Which share of Te replaced by Se brings the shear modulus of TaVTe8 (P422) to 22.55 GPa, within 0.50 GPa, was established by successive PET-OMat-S calculations with UPET. Only the settings 37.5, 50, 87.5 and 100 % can be examined, as the runs are restricted to these values.

A first run at 100 % produces 31.29 GPa. With the first run placed at one end of the range of settings and its result too high, the remaining candidates all lay on one side, and the following run, at 50 %, gave 23.41 GPa. Since the change was in the right direction but too small, a run at 37.5 % follows, which gives 20.96 GPa. No available setting meets the target of 22.55 GPa within the tolerance. It falls between the results of the adjacent settings 37.5 % and 50 %, of which 50 % comes closest with 23.41 GPa. Linear interpolation between them places the target at roughly 46 %.

The complete series of runs, in the order in which it was carried out, is given in the following table.

| share replaced (%) | shear modulus (GPa) |
|---|---|
| 100 | 31.29 |
| 50 | 23.41 |
| 37.5 | 20.96 |